Picking one of the films that contain arsenic by its ionisation energy

Which of 14 films that contain arsenic reaches an ionisation energy of 6.34 eV, within 0.05 eV? We compute candidates one by one using PBE0@PBE in GPAW. The structures come from an earlier relaxation with PBE, a different method from the one used here. Below, the table gives each candidate with its band gap from earlier calculations.

| candidate | crystal structure | film | band gap (eV) |
|---|---|---|---|
| AgBiAsI(11-20) | P3m1 | 8.5 Å | 1.7 |
| AlInAs2(11-20) | R3m | 4.2 Å | 3.1 |
| AlGa4As5(010) | Cm | 6.1 Å | 1.6 |
| AlGa2As2P(11-20) | P3m1 | 8.0 Å | 2.5 |
| InAs(110) | – | 13 Å, As at the surface | 1.5 |
| Al3Ga2As2P3(100) | Imm2 | 4.0 Å | 3.4 |
| AlAs(110) | zinc blende | 6.1 Å | 1.6 |
| AlGaInAs3(010) | Imm2 | 4.2 Å | 2.7 |
| BaGa2As2(010) | P2_1/c | 15.2 Å | 1.7 |
| AlGa2As3(010) | Imm2 | 12.2 Å | 2.3 |
| Al2Ga3As5(100) | Imm2 | 8.1 Å | 2.4 |
| In3SbAs2(110) | – | 13 Å, Sb at the surface | 1.3 |
| In5AsP4(100) | Imm2 | 8.5 Å | 2.3 |
| Al5Ga5As6P4(11-20) | – | 10 Å, P at the surface | 2.1 |

For films that contain arsenic, earlier results link a larger band gap to a higher ionisation energy in most cases. That guides which candidate comes next.

The calculation for InAs(110), our first pick, gives 5.54 eV. Too low. We pick AlGa2As2P(11-20) with a larger band gap of 2.5 eV and obtain 5.99 eV. Linear estimate: a band gap of about 3.3 eV. Nearest remaining candidate: Al3Ga2As2P3(100) (3.4 eV). Result: 6.52 eV. From the last two results, a straight line places the target at a band gap of about 3.1 eV. AlInAs2(11-20), with 3.1 eV, lies closest and yields 6.14 eV. The search ends with no match after four runs. Judging by the results and the guiding rule, the wanted band gap lies between 3.1 eV and 3.4 eV, but the untried candidates offer nothing there. The best result remains 6.52 eV for Al3Ga2As2P3(100).